The aim is to find, among 10 crystals of space group R-3m that contain oxygen, a crystal whose effective hole mass is 1.11 mₑ to within 0.06 mₑ. Candidates are calculated one after another using PBE+D3(BJ) in CP2K 2026.2. The table below lists the band gap of each candidate, taken from previous calculations.

```
candidate,band gap (eV)
LiBiO2,1.13
RbKSn2O3,1.01
Sr2SeO,1.88
Sr2SO,2.38
CsBiO2,0.64
LiSbO2,0.62
Sr2TeO,0.94
LiAsO2,1.08
KBiO2,0.85
RbBiO2,0.73
```

For crystals of space group R-3m that contain oxygen, previous results indicate that the effective hole mass is mostly smaller where the band gap is larger. The choice of candidates is guided accordingly.

The first candidate is Sr2TeO, with an effective hole mass of 0.38 mₑ.

Since the value falls short of the target, the next candidate has a smaller band gap. This is LiSbO2 (0.62 eV), which yields 1.10 mₑ.

Since the value is sufficiently close to the target of 1.11 mₑ, this is the crystal that was being looked for. The search required two runs.